## Picking a crystal from crystals that contain magnesium to match a set volume per atom

I want to find, among 17 crystals that contain magnesium, one with a volume per atom of 18.80 Å³ within 0.70 Å³. Each candidate is calculated separately with PET-MAD-S 1.6 in UPET. The mean atomic mass of each candidate is already known and listed below.

| candidate | structure | mean atomic mass (u) |
|---|---|---|
| Ca2MgF6 | P-3m1 | 24 |
| SrMgF4 | P4/mmm | 31 |
| MgAl7 | R-3m | 27 |
| MgIn | R-3m | 70 |
| KMgH3 | cubic perovskite | 13 |
| LuMg | CsCl type | 100 |
| K3Mg2CdF9 | P-3m1 | 30 |
| MgSe | wurtzite | 52 |
| MgPtSe2 | C2/m | 94 |
| MgZnTe2 | P3m1 | 86 |
| Mg3In3Ge2 | Pm | 70 |
| Mg3Zn6Cd3Se4S8 | Cm | 57 |
| MgCd2Te3 | Imm2 | 105 |
| Mg2SeS | Fmmm | 40 |
| MgPd3N3F3 | Pm | 44 |
| Mg2SeS | R-3m | 40 |
| MgPbAsP | R3m | 84 |

Earlier results for crystals that contain magnesium show that those with a higher mean atomic mass mostly have a larger volume per atom. I use this to choose the next candidate.

I start with MgCd2Te3, whose volume per atom comes out as 34.64 Å³.

The result is above the target. Next I try Mg2SeS (Fmmm), whose mean atomic mass is lower (40 u), and obtain 19.09 Å³.

The result is within the tolerance, so this is the crystal I wanted.